**Finding a crystal with a chosen effective hole mass among crystals of space group Cm**

This search goes through 14 crystals of space group Cm to find one with an effective hole mass of 0.7 mₑ within 0.1 mₑ. The calculations use LDA in SIESTA, one crystal at a time.

The following table lists the minimum direct gap of each candidate, taken from earlier calculations.

| candidate | minimum direct gap (eV) |
|---|---|
| Zn4TeSe2S | 1.1 |
| Y3Sc2Al3N8 | 1.3 |
| GaInSeS | 1.3 |
| ZnCd3Se4 | 0.7 |
| Al4As3P | 1.8 |
| Ga5InN6 | 1.4 |
| Li3TaNb2O9 | 3.1 |
| ZnHgS2 | 0.6 |
| AlGaO3 | 3.5 |
| In3Se2S | 0.3 |
| Mg3CdO4 | 1.6 |
| Cs2Pb2Br3Cl3 | 1.9 |
| ZnCd3Te4 | 0.8 |
| WMoS4 | 1.6 |

Since earlier results for crystals of space group Cm show that a larger minimum direct gap mostly goes with a larger effective hole mass, the minimum direct gap serves as a guide in this search. Starting with GaInSeS, we obtain an effective hole mass of 0.3 mₑ. To bring the value up, we go to a larger minimum direct gap. The candidate WMoS4, at 1.6 eV, gives 0.6 mₑ. It matches the target of 0.7 mₑ within the tolerance, and the search stops after two runs.